To find the strain along [110] under uniaxial stress at which the volume per atom of K3TaNb2O9 (P4mm) comes to 13.57 Å³ (within 0.01 Å³), I ran MACE-MPA-0 calculations in MACE 0.3.16. Runs were only possible at 0, +1, +2 and +3 %, so the answer is limited to those points.

Starting at 0 %, the result is 13.49 Å³. The value so far is too low. Since stretching a crystal usually gives it more volume, the next setting to try is +1 %, which gave 13.53 Å³. Based on a straight line through the previous two runs, about +2.0 % should do it. Running at +2 %, the nearest option, gives 13.57 Å³. That is within tolerance of the target, so the search stops here.